Which of 12 films with (100) faces has a minimum direct gap of 2.841 eV, within 0.100 eV? The minimum direct gap is calculated for one candidate at a time with r2SCAN in VASP 6.6.1.

The mean nearest-neighbour distance of each candidate, known from earlier calculations, is listed below.

| candidate | crystal structure | film | mean nearest-neighbour distance (Å) |
|---|---|---|---|
| CaLi2SiO4(100) | I-42m | 7.6 Å | 1.785 |
| InTlTe2(100) | I4/mcm | 12.6 Å | 3.011 |
| Cs2PdI6(100) | I4/mmm | 4.6 Å | 2.974 |
| CdAg2SiTe4(100) | I-42m | 6.3 Å | 2.613 |
| TiGeO4(100) | P-42_1m | 6.8 Å | 1.846 |
| GeSnO4(100) | P-42_1m | 6.9 Å | 1.884 |
| AlInTl2Se4(100) | I-42m | 4.0 Å | 2.676 |
| Li2GePbS4(100) | I-42m | 9.7 Å | 2.365 |
| Li2SO4(100) | P2_1/c | 8.1 Å | 1.595 |
| AlIn2As3(100) | I-4m2 | 8.4 Å | 2.537 |
| HfO2(100) | C2/m | 18.9 Å | 1.976 |
| AlGa4As5(100) | Imm2 | 4.0 Å | 2.388 |

In earlier results for films with (100) faces, those with a larger mean nearest-neighbour distance mostly showed a smaller minimum direct gap. Candidates are chosen with this in mind. The first calculation, of CaLi2SiO4(100), yields 4.198 eV. The value is too high. Li2GePbS4(100) is calculated next, because its mean nearest-neighbour distance of 2.365 Å is larger. The result is 2.354 eV. Too low, so the search turns to a smaller mean nearest-neighbour distance, choosing GeSnO4(100) (1.884 Å), which gives 2.356 eV. To raise the result, TiGeO4(100), with a smaller mean nearest-neighbour distance of 1.846 Å, is calculated next: 2.841 eV. It is thus the crystal sought, found after four runs.